The aim was to find the biaxial strain in the (001) plane at which the density of Ga4BiAs3 (Pmm2) reached 5.94 g/cm³, within 0.01 g/cm³. This was determined by calculations with PBEsol in VASP. Only the settings -1.5, -0.75, 0, +0.75 and +1.5 % were accessible to the calculations.

A first calculation was carried out at 0 % and gave 5.99 g/cm³. The current value was too high, and because stretching a crystal usually lowers its density, the search turned to the side this implied. At +1.5 % the result was 5.90 g/cm³. Drawing a straight line through the two most recent results gave an estimate of about +0.83 %. At +0.75 %, the nearest setting available, the value was 5.94 g/cm³. This value satisfied the tolerance set for the target, and the search finished after three runs in total.

The following table records every run in the sequence in which it was carried out.

```
strain (%)  density (g/cm³)
0                      5.99
1.5                    5.90
0.75                   5.94
```